Target: a change in volume per atom of −1.65 % for SrTi2PbO6 (P4/mmm), within 0.20 %. Variable: pressure. Method: LAK in VASP. Runs are possible only at the following settings: 3, 6, 9 and 12 GPa.

At 12 GPa, the first calculation yields −5.60 %. Because the starting setting lies at the edge of the range and its result is too low, the remaining settings all lie on one side. Of these, 9 GPa is run next and yields −4.36 %. A straight line through the two latest results gives about 2.4 GPa. The nearest setting that can be used is 3 GPa. It gives −1.56 %. The result matches −1.65 % within the tolerance. The search ends here.